At which strain along a shortest lattice vector under uniaxial stress does the minimum direct gap of MoTeS (single layer) reach 1.816 eV, within 0.009 eV? We answer this with HSE06@PBE calculations in GPAW 26.7.0. Structural relaxation was done separately, with PBE. Runs can be performed at -2, -1, 0, +1 and +2 %, but not at any intermediate setting.

Our first run is at 0 % and gives 1.859 eV. Too high so far. To see which way to move, we add a run at +1 %, giving 1.813 eV.

The result falls within the tolerance, and no further runs are needed. Between the calculated points, a value of exactly 1.816 eV corresponds to about +0.93 %.